## The share of Si replaced by Ge that gives Si4PbC5 (R3m) a chosen lattice parameter a

Here, PBEsol calculations in the unnamed plane-wave code locate the share of Si replaced by Ge that gives Si4PbC5 (R3m) a lattice parameter a of 3.20 Å to within 0.01 Å. Runs are possible at 0, 25, 50, 75 and 100 % only.

At 75 %, the first calculation gives 3.29 Å. That exceeds the target. To learn which way to go, a second run at 25 % follows and returns 3.23 Å. A straight line through the last two runs reaches the target at about 0 %. The nearest available setting is 0 %, and it gives 3.20 Å. The value falls within the tolerance of the target, which ends the search.